The effective hole mass of KBrO3 (R3m) should come to 1.55 mₑ, within 0.02 mₑ. The question is which biaxial strain in the (0001) plane achieves this. Runs with PBE in Quantum ESPRESSO are used to find out. Only -3, -2, -1 and 0 % can be used. Other settings are not available for runs.

At 0 %, the first calculation gives 1.88 mₑ. Run one sat at the edge of the available settings. It came out too high. The remaining candidates all lie on one side. Next is -2 %. Its value is 1.60 mₑ. Right direction, too small a step. The search continues at -3 %. It gives 1.54 mₑ. That is close enough to 1.55 mₑ. No further runs are needed. Interpolation between the runs puts exactly 1.55 mₑ at about -2.83 %.